The aim is to find which of 11 crystals of space group Pm has a mean nearest-neighbour distance of 2.60 Å, to within 0.01 Å. The mean nearest-neighbour distance is calculated for one candidate at a time with Stillinger-Weber in LAMMPS. Each candidate's mean atomic mass is known beforehand and is given in the table below.

```
candidate      mean atomic mass (u)
Zn7HgSe4S4                     68.9
Cd10Te8SeS                    112.8
Zn3Cd3Te4Se2                  100.1
Zn3Cd3Te4SeS                   96.2
Zn7CdTeSe3S4                   66.4
Cd3HgSe4                      106.7
Zn7CdTe4Se2S2                  81.4
ZnCd2HgTe4                    125.1
Zn2Hg2Te3Se                   124.2
Cd5HgS6                        79.6
ZnCd3Te2S2                     90.2
```

For crystals of space group Pm, previous results indicate that the mean nearest-neighbour distance is mostly larger where the mean atomic mass is higher, and the search makes use of this.

Zn7HgSe4S4 is taken first, and its mean nearest-neighbour distance is 2.39 Å.

Since the result is below the target, Cd3HgSe4 is chosen next for its higher mean atomic mass of 106.7 u. Its result is 2.62 Å.

A straight line through the two most recent results gives an estimated mean atomic mass of 103.4 u for the target. Zn3Cd3Te4Se2, whose mean atomic mass of 100.1 u is the nearest available, gives 2.60 Å.

This crystal is therefore the one being looked for.